Picking a crystal by its formation energy: a look at crystals of space group Pm

The search is for one of 13 crystals of space group Pm with a formation energy of −0.537 eV/atom, give or take 0.050 eV/atom. Each candidate is calculated in turn with SevenNet-l3i5 in SevenNet. Earlier calculations already give the mean nearest-neighbour distance of each candidate, as listed below.

```
candidate,mean nearest-neighbour distance (Å)
Zr4Nb2CN5,2.25
Ga4In4SbAs6P,2.55
NbCo3Ru3Mo,2.57
V2WCN2,1.95
NbBiSb2O10,1.97
Mn2Co4WMoP4,2.27
V2Pd3PtGe2,2.65
NiIr3Si3Ge,2.41
AlIn2BN4,1.82
Ni2PdPtGe4,2.43
Zr2HfGeO8,1.92
TiNiMo2Ge8,2.58
Si4Ge11Sn,2.45
```

Past results for crystals of space group Pm point the way, since a larger mean nearest-neighbour distance in these crystals has mostly come with a higher formation energy.

1. We start with V2Pd3PtGe2, which comes out at −0.337 eV/atom.
2. The value lies above the target. A crystal with a smaller mean nearest-neighbour distance should help, so TiNiMo2Ge8 (2.58 Å) is next, giving −0.182 eV/atom.
3. With TiNiMo2Ge8, the value moved away from the target rather than toward it. The mean nearest-neighbour distance is a guide, not the whole answer, so we carry on. Since the result is above the target, Si4Ge11Sn is chosen next for its smaller mean nearest-neighbour distance of 2.45 Å. Its result is 0.040 eV/atom.
4. So Si4Ge11Sn went the wrong way. The rule of thumb does not always hold, and the mean nearest-neighbour distance is only part of the picture. Since the value is too high, we pick Mn2Co4WMoP4 with its smaller mean nearest-neighbour distance (2.27 Å) and obtain −0.615 eV/atom.
5. That falls short of the target, which points to a larger mean nearest-neighbour distance. The choice is NiIr3Si3Ge, with a mean nearest-neighbour distance of 2.41 Å, and it comes out at −0.567 eV/atom.

This crystal fits the target of −0.537 eV/atom, and the search ends here.